Here's a search for the pressure at which Al2SbP (R3m) has a minimum direct gap of 0.98 eV (tolerance 0.01 eV). All runs are r2SCAN, done in VASP. Keep in mind that runs are only possible at 0, 2, 4 and 8 GPa, so the answer has to be one of those settings.

Starting at 0 GPa, the result is 0.84 eV.
That first value was too low, and because it came from the setting at the edge of the range, there's just one direction left to try. 4 GPa came next and gave 0.98 eV.
This one is inside the tolerance, which ends the search.